### Finding the biaxial strain in the (001) plane that gives LaYTa2O8 (C2) a chosen band gap

For LaYTa2O8 (C2), I searched for the biaxial strain in the (001) plane that gives a band gap of 6.04 eV within 0.01 eV, using calculations with HSE06@PBE in GPAW 26.7.0. For the geometry of each crystal I used structures relaxed earlier with r2SCAN. Only -1, 0, +1 and +2 % could be used as settings in my runs.

I started at 0 % and got 5.94 eV. Since the result was too low and a single run did not show the direction, I ran a second calculation at +1 %, which gave 5.98 eV. From a linear estimate based on the last two runs, the target should be at about +2.5 %. I ran the closest available setting, +2 %, and got 6.05 eV. Because this result is within the tolerance of the target, I did not need any further runs.